At which pressure does the lattice parameter c of TaNb3N4 (R-3m) hit 30.526 Å, within 0.020 Å? We find out by running SevenNet-l3i5 calculations in SevenNet 0.13.0. For this study, runs are limited to 0, 2, 4 and 8 GPa, with nothing in between.

Our first run is at 0 GPa. It comes out at 30.768 Å. So far the result is too high. We know that pressure usually shortens the lattice parameters, so that points to 4 GPa as the next setting. It gives 30.537 Å. Close enough to the target of 30.526 Å, so we are done after two runs.